## Reaching a chosen lattice parameter a in Bi (R-3m) by adjusting the share of Bi replaced by Sb

The target is a lattice parameter a of 4.44 Å (within 0.01 Å) for Bi (R-3m). Calculations with r2SCAN in VASP 6.6.1 locate the required share of Bi replaced by Sb. The accessible settings are limited to 0, 12.5, 50, 87.5 and 100 %.

The first run, at 87.5 %, gives 4.37 Å.

The value falls short of the target. Since a single run gives no direction, we try 100 % next, obtaining 4.34 Å.

Next comes 50 %, the setting closest to the linear estimate of about 58 %. It gives 4.44 Å.

This lies within the tolerance of the target, so the search ends after three runs.